## Tuning the ionisation energy of AlAs (wurtzite) by thickness of a film with (10-10) faces

The ionisation energy of AlAs (wurtzite) should come to 5.607 eV, within 0.006 eV. The thickness of a film with (10-10) faces that achieves this is sought with r2SCAN+D3(BJ) in VASP 6.6.1. All crystals were relaxed with PBE first. Runs are possible only at 3.5, 7, 10.5 and 14 Å.

A first calculation at 7 Å returns 5.662 eV. Too high so far. With a single point the direction is unknown, so 10.5 Å is tried next, giving 5.621 eV. The change helped but did not suffice. At 14 Å, further along, the value is 5.607 eV. Close enough to 5.607 eV. The search stops after three runs.